The biaxial strain in the (001) plane required for a set in-plane stress in Zn3SiO5 (P4/nmm)

For Zn3SiO5 (P4/nmm), the in-plane stress depends on the biaxial strain in the (001) plane. Using PBE in VASP, we search for the biaxial strain in the (001) plane that gives −1.04 GPa, within 0.20 GPa. Consider only -1, -0.5, +0.5 and +1 %, since runs at any other setting are not possible here.

The run at +0.5 % returns 0.95 GPa.

The current result is too high. It is known that more stretching needs more tensile stress. The search therefore moves to −0.5 %, which gives −1.00 GPa. The result is within the tolerance of the target value, so no further run is needed. The search took two runs.